# Finding the pressure that gives CuI (zinc blende) a chosen band gap

We want to find the pressure at which CuI (zinc blende) has a band gap of 2.28 eV, within 0.01 eV. To find it, we use calculations with G0W0@PBE, carried out in VASP 6.6.1. These calculations start from structures that had been relaxed with PBEsol, not with the method used for the values themselves. Calculations are available only at the following settings: 0, 0.5, 1 and 2 GPa.

We start at 0 GPa and obtain 2.15 eV. Since the first run already sat at one end of the range of settings and its value was too low, the remaining candidates all lie on one side of it. Of these, 0.5 GPa comes next, and it gives 2.18 eV. A linear estimate from the last two runs puts the target at about 2.17 GPa. The nearest setting we can use is 2 GPa, and it gives 2.28 eV. This is within the tolerance of the target, so the search ends here.